Which strain along [100] under uniaxial stress gives TiTa (Cmmm) the Fermi velocity we want?

The task is to find the strain along [100] under uniaxial stress at which TiTa (Cmmm) has a Fermi velocity of 3.77 ×10⁵ m/s, within 0.01 ×10⁵ m/s. I use r2SCAN in the unnamed plane-wave code for the calculations. For this exercise, runs are possible at -2.4, -1.6, -0.8 and 0 % only.

At 0 %, the first result is 3.67 ×10⁵ m/s.

Too low on the first run, at a setting that cannot be pushed further: so the remaining candidates all lie on one side. The next run uses -0.8 % and gives 3.70 ×10⁵ m/s.

I fit a straight line to the last two runs and read off about -2.67 %. The run at -2.4 %, the nearest available setting, gives 3.77 ×10⁵ m/s.

The result lies within the tolerance, so I am done after three runs.